The question here is at which biaxial strain in the (100) plane the band gap of Mg5Zn2O7 (C2/m) comes to 2.81 eV, to within 0.02 eV. Calculations with PBE in VASP are used to find it. For this question, results are available only for -1.5, 0, +1.5 and +3 %.

A first run at 0 % gives a value of 2.73 eV.

That lies below the target. To see which direction helps, we add a run at −1.5 %, and obtain 2.81 eV. With this, the target of 2.81 eV is met within the tolerance, and we stop.